### What share of W replaced by Re gives W3MoO12 (P4mm) the formation energy we want?

The question here is which share of W replaced by Re brings the formation energy of W3MoO12 (P4mm) to -2.069 eV/atom, within 0.020 eV/atom. We answer it with PBE calculations in VASP 6.6.1. The choice is limited to the settings that can actually be calculated, namely 0, 33.3, 66.7 and 100 %.

The search opens at 100 %, with a result of -1.687 eV/atom.

The opening run sat at one end of the range of settings, and its value was too high. With only one direction left to explore, we move to 33.3 %, which produces -1.938 eV/atom.

That step went the right way but not far enough, so the next run is at 0 %, further on. It gives -2.081 eV/atom.

With this result inside the tolerance, the search is complete after three runs.

To hit -2.069 eV/atom exactly, interpolation between the runs points to roughly 2.8 %.